# Search over pressure for a chosen band gap of Ta2O5 (I4/mmm)

Target for Ta2O5 (I4/mmm): a band gap of 1.626 eV, within 0.006 eV. I vary the pressure and calculate each setting with PBEsol in VASP. My calculations are restricted to 0, 2, 4 and 6 GPa, so the answer has to come from those runs.

Run 1, at 0 GPa, gives 1.590 eV. With the first run at an end of the range and its value too low, only settings on one side remain. I tried 4 GPa and got 1.664 eV. A straight line through the last two runs reaches the target at about 1.9 GPa. The nearest available setting is 2 GPa, which gives 1.626 eV. The result matches the target of 1.626 eV closely enough, so I end the search.